Task: find which of 13 crystals of space group C2/m has a Grüneisen parameter of 0.18 within 0.04, calculating the Grüneisen parameter with PBEsol in Quantum ESPRESSO for one candidate at a time.

Each candidate's formation energy, taken from earlier calculations, is listed below.

| candidate | formation energy (eV/atom) |
|---|---|
| BaMg2SbAs | -0.8554 |
| Al2InCu3O6 | -1.7700 |
| Y2Si2O7 | -3.3315 |
| NaLi2Co3O6 | -1.4925 |
| Na3ScIn2S6 | -1.1916 |
| Sc2Si2O7 | -3.2712 |
| Na2LiRh3O6 | -1.1959 |
| BaSrCd4As4 | -0.6208 |
| TiO2 | -3.1554 |
| Ca2MgC3N6 | -0.8526 |
| NbAs2 | -0.5861 |
| In2Si2O7 | -2.3458 |
| AlGa2Cu3O6 | -1.6236 |

Among crystals of space group C2/m, a higher formation energy has mostly gone with a larger Grüneisen parameter in earlier results, and the choice follows this.

The first run, for Ca2MgC3N6, gives 1.08. Too high. Next is In2Si2O7, whose formation energy is lower (-2.3458 eV/atom). Result: 0.44. By a straight line through the last two results, the target lies at a formation energy of about -2.9524 eV/atom, so TiO2 (-3.1554 eV/atom) is next: 0.79. Against the rule of thumb, TiO2 lands further from the target. Formation energy alone does not decide, and the search goes on. To come down, the search turns to a lower formation energy: Y2Si2O7 (formation energy -3.3315 eV/atom) yields 0.18. This is the crystal sought. The search took four runs.